### Looking for the right surface energy among films that contain zinc

Which of 16 films that contain zinc has a surface energy of 0.28 J/m², within 0.05 J/m²? To find out, we calculate the surface energy with LDA in CP2K 2026.2, one candidate at a time.

The mean nearest-neighbour distance of every candidate is known from previous calculations. Here they are:

```
candidate           crystal structure    film  mean nearest-neighbour distance (Å)
ZnCdSe2(010)                   Pmc2_1  21.6 Å                                2.466
CaZnBiF(100)                   P4/nmm   8.4 Å                                2.427
ZnO(110)                  zinc blende   9.7 Å                                1.906
Zn2SeS(11-20)                     R3m   5.8 Å                                2.284
Zn3Cd2Se2S3(11-20)                R3m   3.9 Å                                2.295
ZnSe(10-10)                  wurtzite   6.9 Å                                2.353
HgZnTe2(11-20)                    R3m   8.9 Å                                2.629
ScZnAlO4(11-20)                   R3m   6.5 Å                                1.860
ZnS(10-10)                     P6_3mc  10.9 Å                                2.223
Zn2TeSe(11-20)                   P3m1   6.2 Å                                2.424
Zn3Hg2SeS4(010)                  Imm2   5.9 Å                                2.337
ZnNi2Cu(110)                  Heusler   6.0 Å                                2.380
CdZnS2(11-20)                     R3m   3.9 Å                                2.304
ZnTe(110)                 zinc blende   4.3 Å                                2.539
Ca2ZnN2(100)                   I4/mmm   7.1 Å                                1.969
ZnBi(001)                        Pbca   8.3 Å                                2.585
```

Previous results give us a rule of thumb for films that contain zinc. When their mean nearest-neighbour distance is larger, their surface energy is mostly lower, and this guides the choice.

1. The search begins with Zn3Hg2SeS4(010), giving 0.53 J/m².
2. That is too high, so the next pick has a larger mean nearest-neighbour distance: CaZnBiF(100), at 2.427 Å. It gives 0.57 J/m².
3. The result for CaZnBiF(100) moved away from the target, against the rule of thumb, so the mean nearest-neighbour distance is not all that counts. The search goes on. Since the result is too high, we turn to ZnTe(110), which has a larger mean nearest-neighbour distance (2.539 Å). It gives 0.36 J/m².
4. Drawing a straight line through the last two points suggests a mean nearest-neighbour distance of roughly 2.582 Å. The nearest remaining candidate is ZnBi(001) (2.585 Å), which gives 0.29 J/m².

This is the crystal we were looking for.